For AlGaInP3 (Imm2), we seek the biaxial strain in the (001) plane at which the band gap comes to 1.296 eV within 0.010 eV, using revPBE calculations in GPAW. Calculations are available only at 0, +1, +2 and +3 %, so the answer must be chosen from these settings.

The search begins at 0 % with a value of 1.339 eV.

The opening run, at the outermost setting, returned a value that is too high. The remaining candidates all lie on one side of it, so +1 % follows, with a result of 1.292 eV.

With this result inside the tolerance, the search stops.

By interpolation, a value of precisely 1.296 eV is expected near +0.91 %.